From a set of 9 crystals of space group I-4m2, a crystal with a minimum direct gap of 4.011 eV, allowing a deviation of 0.080 eV, is to be found. Each candidate is calculated individually in VASP at the r2SCAN level. The following table lists the mean nearest-neighbour distance of every candidate, as known from earlier calculations.

| candidate | mean nearest-neighbour distance (Å) |
|---|---|
| Ga4InAs5 | 2.479 |
| ZnCd2S3 | 2.449 |
| LuTaSiGeO8 | 1.765 |
| AlIn4P5 | 2.503 |
| Al2InAsP2 | 2.425 |
| Cd3Te2S | 2.710 |
| In2BAsP2 | 2.347 |
| NbGaO4 | 1.967 |
| MgHg2Te3 | 2.820 |

In earlier results for crystals of space group I-4m2, the minimum direct gap is mostly smaller when the mean nearest-neighbour distance is larger. The selection of candidates is based on this.

The search starts with Ga4InAs5, which gives 0.622 eV. The last result falls short of the target. A candidate with a smaller mean nearest-neighbour distance is therefore calculated: NbGaO4 (1.967 Å), which yields 2.496 eV. This result is below the target, so a crystal with a smaller mean nearest-neighbour distance is taken next: LuTaSiGeO8, whose mean nearest-neighbour distance is 1.765 Å. It gives 4.014 eV. This is within the tolerance around the target of 4.011 eV, so this crystal is the one sought. The search is ended after three runs.